### ZnPbO2 (P4mm): the number of layers required for a prescribed band gap

To determine at which number of layers the band gap of ZnPbO2 (P4mm) comes to 3.00 eV (within 0.10 eV), we performed a series of HSE06 calculations with the unnamed plane-wave code. Structural relaxation preceded these calculations and was done with r2SCAN+rVV10. Runs can be carried out only at 1, 2, 3 and 4 layers, with no intermediate settings.

A first calculation at 3 layers gives a value of 1.57 eV.
The result lies below the target. Because the direction of change is not yet known, a second run at 1 layer was performed, which gives 2.95 eV.
The result lies close enough to 3.00 eV to fall within the tolerance, and no further runs are needed.